### Screening crystals of space group P4/nmm that contain selenium for a prescribed density of states near the Fermi level

The aim is to find, among 8 crystals of space group P4/nmm that contain selenium, a crystal whose density of states near the Fermi level equals 0.580 states/eV per atom to within 0.010 states/eV per atom. Candidates are evaluated successively by PBEsol calculations with GPAW. Known values of mean atomic mass for the candidates are given below.

| candidate | mean atomic mass (u) |
|---|---|
| Zn2SeS | 60 |
| InAgSe2 | 95 |
| Ta2Se | 147 |
| AlAuTeSe | 108 |
| Cd2TeSe | 108 |
| SiSnSe | 75 |
| MoSeO | 64 |
| Hg2SeS | 128 |

The choice of the next candidate is informed by earlier results for crystals of space group P4/nmm that contain selenium, in which the density of states near the Fermi level tends to be higher where the mean atomic mass is higher.

The initial candidate, AlAuTeSe, returns a density of states near the Fermi level of 0.268 states/eV per atom.

With the result too low, Ta2Se is selected for its higher mean atomic mass (147 u). Its calculated value is 0.585 states/eV per atom.

This crystal is therefore the one sought, and the search ends after two runs.